## Reaching a target band gap in Al3AsP2 (P3m1) by varying the shear strain between [11-20] and [1-100]

The task is to find the shear strain between [11-20] and [1-100] that brings the band gap of Al3AsP2 (P3m1) to 1.15 eV, within 0.01 eV. Each run is a PBEsol calculation in VASP. Runs are available only at 0, +1.12, +2.25 and +3.38 %.

The search starts at 0 %, which gives 1.22 eV. The first run used an extreme setting. Its value is too high. Only settings on one side remain. The next run uses +1.12 %. It gives 1.15 eV. The result is close enough to 1.15 eV. The search is complete after two runs.